## Finding the share of Sn replaced by Ge that gives SiSn (zinc blende) a chosen longitudinal speed of sound

This section looks for the share of Sn replaced by Ge at which SiSn (zinc blende) has a longitudinal speed of sound of 5.031 km/s. A deviation of 0.070 km/s is allowed. The calculations use PET-OMat-S in UPET 0.3.1. Runs are possible only at the following settings: 0, 25, 50, 75 and 100 %.

The search begins at 100 %. Here the result is 6.133 km/s.

A value above the target at the end of the range leaves only one direction open. The run with 75 % comes next and gives 5.655 km/s.

A straight line through the last two runs reaches the target at about 42 %. The nearest available setting is 50 %. It gives 5.293 km/s.

The last two runs define a straight line. This line reaches the target at roughly 32 %. The run at the nearest setting, 25 %, gives 4.988 km/s.

The target of 5.031 km/s is met within the tolerance. The search took four runs.